This study seeks the share of Ga replaced by B that brings the volume per atom of AlGa3P4 (P-43m) to 18.0 Å³, within 0.3 Å³, by means of PBEsol calculations with Quantum ESPRESSO 7.5. The available runs are restricted to settings of 0, 33.3, 66.7 and 100 %.

We begin at 100 %, which gives 13.7 Å³.

A result that is too low at the outermost setting leaves only one direction open. The subsequent run therefore used 66.7 %, for which the value was 15.6 Å³.

A linear estimate based on the last two runs places the target near 25 %. The closest available setting is 33.3 %, which yields 17.8 Å³.

The value thus meets the target of 18.0 Å³ within the stated tolerance, and the search ends here after three runs.

A summary of all runs, arranged in the order in which they were made, is provided below.

```
share replaced (%)  volume per atom (Å³)
100                                 13.7
66.7                                15.6
33.3                                17.8
```